The volume per atom of Zr3CN2 (C2/m) depends on the strain along [100] under uniaxial stress. Using SevenNet-l3i5 in SevenNet, we search for the setting that brings it to 12.671 Å³, within 0.009 Å³. Calculations can be carried out only at the following settings: 0, +1, +2 and +3 %.

The first run, at 0 %, gives 12.616 Å³. It is known that stretching a crystal usually gives it more volume. With the present value too low, the search therefore continues with +2 %, and the result is 12.730 Å³. From the last two runs, a linear estimate gives about +1.0 %. The next run is made at +1 %, the setting closest to it, with the result 12.672 Å³. With this value the target of 12.671 Å³ is met within the tolerance, and the search is finished.